This search looks for the share of Sn replaced by Mg that brings the mean nearest-neighbour distance of SnSe (rock salt) to 2.83 Å, to within 0.01 Å, using WC calculations in SIESTA. The workflow accepts 0, 25, 50, 75 and 100 % as settings and no others.

Starting at 50 %, the run returns 2.90 Å.

Too high, but a single run cannot show which way to move. The second run, at 0 %, yields 3.00 Å.

The last two runs define a straight line that meets the target at about 85 %. The nearest possible setting, 75 %, yields 2.83 Å.

This value is close enough to the target, and the search stops here.